Goal: a volume per atom of 7.97 Å³, within 0.30 Å³. Candidates: 14 crystals of space group Cmcm that contain boron. Method: PBE in VASP, one candidate per run.

The candidates and their known mean atomic mass are listed here.

```
candidate   mean atomic mass (u)
VMn2BAs                       49
Ni3BP                         44
CoB                           35
CrNiB3                        29
Lu3FeB7                       60
Cr2PtBC                       64
NdFe2BAs                      68
TmCr2B2                       59
YFe2GeB                       57
Cr2CoMoB3                     42
CrCo2BSb                      60
Zn6NiIr5B3                    96
Cr3BSb                        58
ScMn2OsB4                     49
```

For crystals of space group Cmcm that contain boron, those with a higher mean atomic mass mostly have a larger volume per atom. This guides the choice.

Cr3BSb is calculated first. Its volume per atom is 13.30 Å³.

The result is above the target. We pick a crystal with a lower mean atomic mass. This is CrNiB3, at 29 u. It gives 7.83 Å³.

The result meets 7.97 Å³. This is the crystal we sought, found after two runs.